### A screen of crystals of space group R-3m for a given elastic constant C11

Which of 11 crystals of space group R-3m has an elastic constant C11 of 223 GPa, within 10 GPa? We calculate the elastic constant C11 for one candidate at a time, with PET-OMat-S in UPET.

Below is the mean nearest-neighbour distance of each candidate, as found in earlier calculations.

| candidate | mean nearest-neighbour distance (Å) |
|---|---|
| Hf3RuN4 | 2.216 |
| TiNb3N4 | 2.189 |
| Sc7AlN8 | 2.227 |
| Ti2SiC | 2.268 |
| SmLuTe2 | 3.050 |
| NaAgCl2 | 2.820 |
| HgSnSe2 | 2.961 |
| NiW | 2.671 |
| NaHgBr2 | 3.073 |
| MnAl2Pt4Ru | 2.581 |
| CoNiRu2 | 2.574 |

We choose the next candidate with a rule from earlier results. For crystals of space group R-3m, the elastic constant C11 is mostly lower when the mean nearest-neighbour distance is larger.

1. We begin with NaHgBr2 and obtain 29 GPa.
2. Too low. We need a smaller mean nearest-neighbour distance, so we take NiW (2.671 Å). It gives 260 GPa.
3. The straight line through the last two results reaches the target at a mean nearest-neighbour distance of about 2.735 Å, and NaAgCl2 (2.820 Å) is closest among those left. It gives 47 GPa.

No crystal was found. The wanted mean nearest-neighbour distance lies between 2.671 Å and 2.820 Å, judging by the results and the rule that guided the search. The untried candidates all fall outside this range. The closest was NiW, with 260 GPa.